We need the share of Ga replaced by In that brings the formation energy of AlGa2As2P (Pm) to −0.4548 eV/atom, within 0.0040 eV/atom. Runs are made with PET-MAD-S 1.6 in UPET. We can run at 0, 25, 50, 75 and 100 % and at no other setting.

We begin at 25 % and get −0.5059 eV/atom. The result falls short. A second setting is needed to see the slope. At 0 % we get −0.5262 eV/atom. The change made it worse. We reverse and run at 50 %. It gives −0.4807 eV/atom. The last two points, joined by a straight line, hit the target near 78 %. Next run: 75 %. Result: −0.4568 eV/atom. This falls within the tolerance, and the search is done.

The runs above are summarized in the table below, oldest first.

| share replaced (%) | formation energy (eV/atom) |
|---|---|
| 25 | −0.5059 |
| 0 | −0.5262 |
| 50 | −0.4807 |
| 75 | −0.4568 |